Finding the thickness of a film with (110) faces that gives CoAu (P4/mmm) a target work function

The aim is to find the thickness of a film with (110) faces at which CoAu (P4/mmm) has a work function of 4.899 eV (tolerance 0.010 eV). Calculations were run with PBE in the unnamed plane-wave code. The available settings are limited to 3.9, 5.9, 7.8 and 9.8 Å.

Starting at 9.8 Å, the value obtained is 4.827 eV. An undershoot at the very first run, which used the outermost setting, leaves a single direction open. Moving one step in that direction, to 5.9 Å, gives 4.901 eV. The value is accepted, being within the tolerance, and the search ends.